### The share of P replaced by Ge at which AlBP2 (C2/m) reaches a target lattice parameter b

For AlBP2 (C2/m), the share of P replaced by Ge is to be found at which the lattice parameter b comes to 3.354 Å ± 0.007 Å. Each setting is calculated with PBEsol in VASP 6.6.1. Within this protocol, a run can be made at each of 0, 6.25, 12.5 and 25 %, and at no setting outside this list.

At 0 %, the starting point, the calculation gives 3.414 Å. The value obtained at the extreme setting used first is too high. This leaves only the settings on one side to be examined, beginning with 6.25 %, for which the calculation gives 3.352 Å. With this the target of 3.354 Å is met within the tolerance, and the search is complete. If the runs are interpolated, the setting for exactly 3.354 Å comes out at roughly 6.05 %.